**Search over pressure for a target density of In2PI (P-6m2)**

The pressure is sought at which the density of In2PI (P-6m2) comes to 4.74 g/cm³, to within 0.06 g/cm³. Runs use rev-vdW-DF2 with VASP 6.6.1. Calculations are available only at 0, 1, 2 and 4 GPa.

A first calculation at 4 GPa yields 5.38 g/cm³. The current result is too high, and pressure raises the density. The search therefore moves to 1 GPa. This gives 4.54 g/cm³. A straight line through the last two runs reaches the target at about 1.7 GPa. The nearest available setting, 2 GPa, gives 4.75 g/cm³. The result meets the target of 4.74 g/cm³ within the tolerance. The search is complete.